Finding a match for a given formation energy in crystals that contain titanium

Task: find which of 11 crystals that contain titanium has a formation energy of -1.72 eV/atom, within 0.10 eV/atom. The formation energy is calculated for one candidate at a time, with MACE-MPA-0 in MACE.

Earlier calculations give the mean nearest-neighbour distance of each candidate:

```
candidate      structure  mean nearest-neighbour distance (Å)
CaLaTi2O6          Fm-3m                               2.1252
TiCo4W             F-43m                               2.4833
Zr3TiSe8           I-42m                               2.5975
ZrTiN2              Pmmn                               2.1667
NaHfTiBiO6         F-43m                               2.1365
ZrHfTiSiO8          Imm2                               1.8877
TiAlN2              P3m1                               1.9266
HfTiCrN3            I4mm                               2.0505
Ti3Ag2P6TeO24         R3                               1.6478
Zr2TiN          P6_3/mmc                               2.4792
ZrTiNb2O8         I4/mmm                               2.1644
```

Earlier results for crystals that contain titanium show that a larger mean nearest-neighbour distance mostly goes with a higher formation energy. This guides the choice. The first run is on Zr2TiN. It gives -0.81 eV/atom. Too high. Next is a crystal with a smaller mean nearest-neighbour distance: ZrTiN2, at 2.1667 Å. It gives -1.71 eV/atom. That matches the target of -1.72 eV/atom. This is the crystal sought.